# The mean nearest-neighbour distance of PdPt3Si4 (Pm) as a function of strain along [100] under uniaxial stress

The task is to find the strain along [100] under uniaxial stress that brings the mean nearest-neighbour distance of PdPt3Si4 (Pm) to 2.429 Å within 0.001 Å. To this end, calculations were performed with PBEsol in the unnamed plane-wave code. It should be noted that results can be obtained only at -1.5, -0.75, 0, +0.75 and +1.5 %.

The initial run was made at 0 % and produced 2.422 Å. It is established that stretching a crystal usually moves its atoms apart. Given that the value so far is too low, the next setting to examine is +1.5 %, and its result is 2.429 Å. The search is therefore complete, having required two runs in total.